# A target ionisation energy among films that contain tin

We look among 14 films that contain tin for one whose ionisation energy is 4.08 eV, to within 0.09 eV. Each candidate is calculated separately with PBEsol in GPAW 26.7.0.

For every candidate, the mean nearest-neighbour distance is available from earlier calculations. They are listed below.

| candidate | crystal structure | film | mean nearest-neighbour distance (Å) |
|---|---|---|---|
| Ca2SnO4(010) | Pbam | 9.7 Å | 2.12 |
| GeSnSeS(110) | Pmc2_1 | 11.7 Å | 2.50 |
| GeSnTeSe(110) | P4mm | 5.9 Å | 2.64 |
| SnF2(001) | P2_12_12_1 | 8.2 Å | 2.07 |
| Sn3Te2Se(11-20) | P-3m1 | 4.4 Å | 2.83 |
| Sn2TeSe(11-20) | R-3m | 4.3 Å | 2.79 |
| SnS(010) | Pnma | 8.1 Å | 2.55 |
| SnO2(100) | rutile | 9.5 Å | 2.03 |
| Sn4Pb2Te3Se3(110) | P2/m | 7.6 Å | 2.82 |
| SnTe(001) | rock salt | 15.7 Å | 3.02 |
| SnS2(110) | I-42d | 7.8 Å | 2.34 |
| Ge2SnTe2Se(11-20) | P3m1 | 8.3 Å | 2.71 |
| GeSnTe2(110) | P4/mmm | 12.2 Å | 2.84 |
| SnSe(001) | rock salt | 8.9 Å | 2.87 |

Earlier results on films that contain tin link the two properties. Where the mean nearest-neighbour distance is larger, the ionisation energy is mostly lower, and this guides which candidate to try.

1. The first crystal calculated is Sn2TeSe(11-20). Result: 4.77 eV.
2. Too high, so we go to a larger mean nearest-neighbour distance: SnTe(001) (3.02 Å), which gives 4.12 eV.

That fits, so the search stops with this crystal after two runs.